This entry records a search for the pressure that brings the density of Al8C3N4 (R-3m) to 3.166 g/cm³, with a tolerance of 0.008 g/cm³. Each run uses PBEsol in VASP. Calculations are available only at 0, 2.5, 5 and 10 GPa.

The initial calculation, at 0 GPa, returns 3.088 g/cm³.

At this stage the result is too low. It is known that pressure raises the density, so the search moved to 2.5 GPa, which gave 3.131 g/cm³.

A linear estimate from the last two runs puts the target at roughly 4.5 GPa. The closest setting available is 5 GPa, and it gives 3.171 g/cm³.

The result is within the tolerance, and no further runs are needed.